This section finds the strain along [010] under uniaxial stress at which Mg3CdI2N2 (Cmm2) has a volume per atom of 22.249 Å³, within 0.020 Å³. The runs use PBEsol in VASP. The calculations cover only the settings 0, +0.8, +1.6 and +2.4 %.

Starting at 0 %, the value is 22.029 Å³. The next run uses +1.6 % and gives 22.198 Å³. This choice follows from the last result, which was too low, and from the fact that stretching a crystal usually gives it more volume.

A straight line through the last two runs reaches the target at about +2.08 %. The nearest setting available is +2.4 %. It gives 22.279 Å³. The search ends without a match. +1.6 % and +2.4 % are adjacent settings, and their results bracket 22.249 Å³. Neither is close enough. +2.4 % comes closest, at 22.279 Å³. Between the two, a straight line crosses 22.249 Å³ at about +2.10 %.